It was to be determined at which share of Sb replaced by As the formation energy of AlGa2Sb3 (Cm) comes to -0.17 eV/atom within 0.01 eV/atom. Calculations were performed with VASP at the PBEsol level. Runs are available at 0, 33.3, 66.7, 83.3 and 100 % only.

The starting point was 100 %, for which -0.35 eV/atom was found.

A value below the target was obtained in the first run, which used a setting at one end of the range. The search is therefore continued on the one remaining side, with 66.7 %. The result is -0.25 eV/atom.

Drawing a straight line through the last two points yields about 40 % for the target. The next run was therefore performed at 33.3 %, giving -0.17 eV/atom.

The tolerance is met, and the search is concluded with three runs in total.